**Finding the strain along [001] under uniaxial stress that gives TlCl (rock salt) a prescribed volume per atom**

The question to be answered is at which strain along [001] under uniaxial stress the volume per atom of TlCl (rock salt) reaches 35.14 Å³, within 0.02 Å³. It is answered by calculations with PBE in Quantum ESPRESSO. It is assumed that runs are possible at 0, +0.75, +1.5 and +2.25 % and at no other settings.

At 0 %, the calculation yields 34.66 Å³. The next setting is fixed by the observation that stretching a crystal usually gives it more volume. As the present value is too low, the run is made at +0.75 %. It gives 34.82 Å³. Drawing a straight line through the two most recent results places the target at about +2.25 %. The calculation is carried out at +2.25 %, the setting closest to this, giving 35.15 Å³. The required value, 35.14 Å³, is reproduced within the tolerance, and the search is concluded.